Tuning the orbital moment of the most magnetic element of CoPt7 (Fm-3m) by biaxial strain in the (001) plane

For CoPt7 (Fm-3m), we search for the biaxial strain in the (001) plane that gives an orbital moment of the most magnetic element of 0.0490 μB within 0.0007 μB. The runs use r2SCAN in the unnamed code. Calculations are available only at -2, -1, 0, +1 and +2 %.

A first run at 0 % yields 0.0431 μB. This falls short of the target. A single run gives no direction. At -2 %, the result is 0.0373 μB. The last two runs suggest, by a straight line, about +2.0 %. The closest setting we can use is +2 %. It yields 0.0511 μB. Drawing a straight line through the last two results points to about +1.4 %. At the nearest setting, +1 %, the result is 0.0475 μB. No setting meets the tolerance. The target of 0.0490 μB lies between the results for +1 % and +2 %, two neighbouring settings. The closer one is +1 %, with 0.0475 μB. A straight line between the two results reaches the target near +1.4 %.